**A search over the biaxial strain in the (001) plane for a target volume per atom of KAlRu2O6 (Imm2)**

At which biaxial strain in the (001) plane does KAlRu2O6 (Imm2) attain a volume per atom of 10.60 Å³ within 0.01 Å³? I address this question with PBEsol in VASP. The settings available to me were -1, -0.5, 0, +0.5 and +1 %, and I have no results in between.

I begin at +1 %, where I find 10.77 Å³. At this point my result was too high. It is known that stretching a crystal usually gives it more volume, so the next setting I chose was +0.5 %, and it yielded 10.71 Å³. Following a straight line through the last two runs, the target should lie near −0.42 %. The nearest available setting, −0.5 %, gives 10.60 Å³. This is close enough to 10.60 Å³ to meet the tolerance, and I stopped there.